A target electron affinity among films that contain oxygen

The aim is to find, among 11 films that contain oxygen, one with an electron affinity of 3.563 eV, within 0.100 eV. Candidates are calculated one by one with WC in SIESTA 5.4.2. Structures had been relaxed with r2SCAN before these calculations.

Below is the band gap for each candidate, as found in earlier calculations.

```
candidate	crystal structure	film	band gap (eV)
LaYO3(10-10)	R32	3.5 Å	3.68
Li2TiO3(010)	C2/c	12.8 Å	1.89
Mg4ZnO5(100)	C2/m	4.3 Å	0.50
SiO2(101)	P4_12_12	8.2 Å	5.68
Al3GaO6(11-20)	R-3	9.8 Å	3.41
ZrGeO4(001)	I4_1/a	7.9 Å	3.77
GaInO3(11-20)	R3c	10.5 Å	1.36
AlInO3(11-20)	R3c	10.3 Å	1.84
CuPbAsO4(001)	P-1	15.0 Å	1.64
MgTi2O5(001)	Cmcm	15.0 Å	2.20
Ba2YNbO6(110)	Fm-3m	5.9 Å	2.76
```

Earlier results for films that contain oxygen suggest that a larger band gap usually comes with a smaller electron affinity. The search uses this. For SiO2(101), the first candidate, the electron affinity comes out as 2.829 eV. That is too low, so the next candidate has a smaller band gap: ZrGeO4(001), at 3.77 eV. It gives 3.541 eV. The result lies within the tolerance, so this is the crystal being sought.